The search covers 17 crystals of space group I-4. Target: a longitudinal speed of sound of 4.783 km/s, within 0.100 km/s. Each run is one PBEsol calculation in GPAW 26.7.0 for one candidate. Each candidate's volume per atom has been calculated before. The values are listed below.

| candidate | volume per atom (Å³) |
|---|---|
| NaSrLiGeS4 | 21.77 |
| ZnBeGaCuS4 | 17.54 |
| GaCuHg2Te4 | 30.38 |
| CaAl2Se4 | 25.28 |
| ZnBeGeSnP4 | 19.76 |
| AlGaCdS4 | 22.21 |
| NaGa2AgSe4 | 25.54 |
| Ga2CuAgSe4 | 23.06 |
| GaInCdTe4 | 32.45 |
| GaCuHg2Se4 | 25.10 |
| Li2AlInSe4 | 24.48 |
| CdCuAgSiSe4 | 23.42 |
| HgAl2Se4 | 25.35 |
| LiZnPTe4 | 30.12 |
| Mg2SiSnAs4 | 25.41 |
| ZnInCdCuS4 | 21.26 |
| GaCuHg2S4 | 21.80 |

For crystals of space group I-4, a larger volume per atom mostly means a lower longitudinal speed of sound. We use this to choose the next candidate.

We start with GaCuHg2Se4. The result is 3.525 km/s. The result is below the target. Next: a crystal with a smaller volume per atom, namely ZnBeGeSnP4 (19.76 Å³). Result: 5.997 km/s. A straight line through the last two results reaches the target at a volume per atom near 22.38 Å³. The closest candidate still left is AlGaCdS4 (22.21 Å³), which gives 4.444 km/s. A straight line through the last two results puts the target at a volume per atom of about 21.68 Å³. Of the remaining candidates, NaSrLiGeS4 comes nearest (21.77 Å³). It gives 4.394 km/s. NaSrLiGeS4 breaks the rule of thumb. Its result moved away from the target. Clearly volume per atom is not the only factor. We go on. Since the result is too low, we choose a crystal with a smaller volume per atom. This is ZnInCdCuS4, at 21.26 Å³. Its result is 4.766 km/s. Done. ZnInCdCuS4 has 4.766 km/s, close enough to 4.783 km/s. In total: five runs.